The search covers 11 films that contain germanium and stops at one whose surface energy is 2.365 J/m², within 0.080 J/m². Calculations use LDA in Quantum ESPRESSO, one candidate per run.

Earlier calculations provide the mean nearest-neighbour distance for the candidates as follows.

| candidate | crystal structure | film | mean nearest-neighbour distance (Å) |
|---|---|---|---|
| SiGeO4(100) | Pmn2_1 | 8.3 Å | 1.739 |
| Ge3N4(0001) | P6_3/m | 7.7 Å | 1.784 |
| Si2Ge2SnC(11-20) | P3m1 | 5.6 Å | 2.166 |
| Si2GeN4(010) | P2_1/m | 4.4 Å | 1.687 |
| Pd2Ge(10-10) | P-62m | 11.5 Å | 2.460 |
| TiNiGe(100) | Pnma | 9.2 Å | 2.331 |
| GePb(11-20) | R-3m | 5.1 Å | 2.809 |
| PtIrGe2(010) | Pmn2_1 | 11.0 Å | 2.449 |
| BaZrGe2(100) | Pmn2_1 | 7.8 Å | 2.745 |
| CaZnBeGe2(100) | P4/nmm | 8.1 Å | 2.468 |
| Pt2SiGe(100) | Pmn2_1 | 7.2 Å | 2.387 |

In films that contain germanium, the surface energy is mostly lower when the mean nearest-neighbour distance is larger, as earlier results show. The search uses this trend to pick candidates.

The search starts with Pt2SiGe(100), which gives 1.657 J/m². Too low. The next candidate, Si2Ge2SnC(11-20), has a smaller mean nearest-neighbour distance of 2.166 Å and gives 1.247 J/m². For Si2Ge2SnC(11-20), the result moved the wrong way. The mean nearest-neighbour distance is therefore not the only factor, and the search continues. Since the value is below the target, a crystal with a smaller mean nearest-neighbour distance is chosen next. This is Si2GeN4(010), at 1.687 Å, and it gives 2.975 J/m². Linear estimate from the last two results: a mean nearest-neighbour distance of about 1.856 Å. Nearest candidate left: Ge3N4(0001), with 1.784 Å, giving 2.397 J/m². This crystal is the one that was looked for, and the search ends after four runs.